Target maximum zone-centre phonon frequency without LO shift within crystals that contain tin

Calculations with MACE-MPA-0 in MACE, one candidate at a time, look for a maximum zone-centre phonon frequency without LO shift of 184.53 cm⁻¹ within 30.00 cm⁻¹ among 13 crystals that contain tin. The mean nearest-neighbour distance of the candidates, from earlier calculations:

```json
[
  {"candidate": "Ge3Sn9O16 (C222)", "mean nearest-neighbour distance (Å)": 2.0080},
  {"candidate": "Ta3SnSe6 (P6_3/mcm)", "mean nearest-neighbour distance (Å)": 2.6498},
  {"candidate": "SnBiSbTe4 (I-4m2)", "mean nearest-neighbour distance (Å)": 3.0921},
  {"candidate": "ZnCu2SnO4 (I-4)", "mean nearest-neighbour distance (Å)": 2.0296},
  {"candidate": "BaZr2SnO6 (I-42m)", "mean nearest-neighbour distance (Å)": 2.2426},
  {"candidate": "Sn3TeSeS (P3m1)", "mean nearest-neighbour distance (Å)": 3.0143},
  {"candidate": "Sr2ZrSnO6 (P4/m)", "mean nearest-neighbour distance (Å)": 2.1982},
  {"candidate": "HfRuSn2O6 (Fm-3m)", "mean nearest-neighbour distance (Å)": 2.1738},
  {"candidate": "Ag3Sn (Cu3Au type)", "mean nearest-neighbour distance (Å)": 3.0256},
  {"candidate": "Li8TiSnO8 (Amm2)", "mean nearest-neighbour distance (Å)": 1.9338},
  {"candidate": "Ti2SnO6 (C222)", "mean nearest-neighbour distance (Å)": 1.8338},
  {"candidate": "LiSn2BiO6 (P4/mmm)", "mean nearest-neighbour distance (Å)": 2.1849},
  {"candidate": "HfTiSnPbO6 (F-43m)", "mean nearest-neighbour distance (Å)": 2.1635}
]
```

The search is guided by earlier results for crystals that contain tin: where the mean nearest-neighbour distance is larger, the maximum zone-centre phonon frequency without LO shift is mostly lower. The first candidate, BaZr2SnO6, gives 743.91 cm⁻¹. The value is above the target, so the next candidate has a larger mean nearest-neighbour distance. This is SnBiSbTe4 (3.0921 Å), which gives 104.85 cm⁻¹. By a straight line through the last two results, the target lies near a mean nearest-neighbour distance of 2.9862 Å. Sn3TeSeS, at 3.0143 Å, comes nearest and gives 192.56 cm⁻¹. This crystal is the one looked for, and the search ends here.